At which biaxial strain in the (11-20) plane does the volume per atom of InCuO2 (R-3m) come to 14.59 Å³, within 0.02 Å³? We determine this with PBE in SIESTA 5.4.2. Only the settings 0, +0.75, +1.5 and +2.25 % are open to calculation.

The first run, at +2.25 %, gives 14.72 Å³.

The value so far is too high. Since stretching a crystal usually gives it more volume, the next run moves to +1.5 %, which gives 14.60 Å³.

With this value inside the tolerance, no further run is needed.